A survey of crystals with the rock-salt structure for a chosen Debye temperature

Which of 9 crystals with the rock-salt structure has a Debye temperature of 294.67 K, within 8.00 K? The Debye temperature is determined for one candidate at a time with the chgnet package using CHGNet 0.3.0. Earlier calculations provide the mean nearest-neighbour distance for every candidate, as summarised below.

| candidate | mean nearest-neighbour distance (Å) |
|---|---|
| MoC | 2.1894 |
| YSb | 3.1078 |
| AlN | 2.0325 |
| YAs | 2.9144 |
| YBi | 3.1742 |
| InN | 2.3632 |
| GeTe | 3.0061 |
| YP | 2.8385 |
| HgS | 2.7911 |

For crystals with the rock-salt structure, earlier results show that the mean nearest-neighbour distance and the Debye temperature mostly move in opposite directions, with a larger mean nearest-neighbour distance usually coinciding with a lower Debye temperature, and the search made use of this.

The first calculation, for YSb, returns 148.64 K. The value lies below the target, which points to a candidate whose mean nearest-neighbour distance is smaller. For YAs, with 2.9144 Å, the result is 187.41 K. The linear estimate points to a mean nearest-neighbour distance of about 2.3793 Å, and among the crystals still available InN, at 2.3632 Å, lies closest. It gives 291.95 K. As this result meets the target within the tolerance, this crystal is the one being looked for, and the search was complete after three runs.